Screening crystals that contain selenium for a given value of formation energy

Among 10 crystals that contain selenium, the aim is to find a crystal with a formation energy of −0.4347 eV/atom, within 0.0200 eV/atom. The calculations use PET-OMAD-S in UPET 0.3.1 and treat one candidate at a time. The table below gives the known mean atomic mass of each candidate.

```
candidate,mean atomic mass (u)
Ba2AuSbSe4 (Pmmm),113.66
Pb4TeSe3 (C2/m),149.16
Mg4Si3GeSe12 (R3),60.09
Cd4PbSe2S3 (I4mm),91.10
Hg2PbTe2Se (Imm2),157.09
BeCd2HgSe4 (Pm),93.79
Pt3TeSe3S2 (R3),112.65
Cu2HgSiSe4 (I-42m),83.96
Mg4Te2SeS (I4/mmm),57.93
MgZn2Se3 (I-4m2),65.33
```

For crystals that contain selenium, earlier results indicate that the mean atomic mass and the formation energy tend to rise together: a higher mean atomic mass mostly means a higher formation energy. The choice of candidates follows this.

The first candidate is Ba2AuSbSe4, and its formation energy comes out as −0.8575 eV/atom. The result is too low. Turning to a higher mean atomic mass, the next candidate is Hg2PbTe2Se (157.09 u), which gives −0.1501 eV/atom. The last two results, joined by a straight line, point to a mean atomic mass of about 139.62 u. Running Pb4TeSe3 (149.16 u), the nearest remaining, gives −0.4425 eV/atom. This crystal is the one that was looked for, and the search ends after three runs.